# Finding the pressure at which AlIr (CsCl type) reaches a target density

The aim of this search is to find the pressure at which the density of AlIr (CsCl type) reaches 14.014 g/cm³, within 0.040 g/cm³. Each setting is checked by a calculation with vdW-DF-cx in SIESTA. The available settings are 0, 4, 8, 12 and 16 GPa, and runs at any other setting are not possible.

The search begins at 0 GPa, where the calculation gives 13.399 g/cm³.

The value obtained so far is too low. Because pressure raises the density, the search moves to 4 GPa, which gives 13.617 g/cm³.

Drawing a straight line through the two most recent results puts the target near 11.3 GPa, so the next run uses the closest available setting, 12 GPa, and obtains 14.013 g/cm³.

With this, the target of 14.014 g/cm³ is met within the tolerance, and no further runs are needed.

All of these runs are collected in the following table, in the sequence in which they were carried out.

```
pressure (GPa)  density (g/cm³)
0                        13.399
4                        13.617
12                       14.013
```